Here I looked for the share of Sb replaced by P that gives InSb (I-4m2) a mean nearest-neighbour distance of 2.651 Å, allowing a deviation of 0.010 Å. All runs used PBE in the unnamed plane-wave code. Keep in mind that we can only run the calculations at 0, 33.3, 66.7 and 100 %, so the answer has to be one of those settings.

At 0 %, the starting point, the result is 2.877 Å.

Starting at an extreme setting has a useful consequence here: the value was too high, so every remaining candidate lies on the same side. The next run used 66.7 % and returned 2.651 Å.

This is close enough to the target of 2.651 Å, and the search ends after two runs.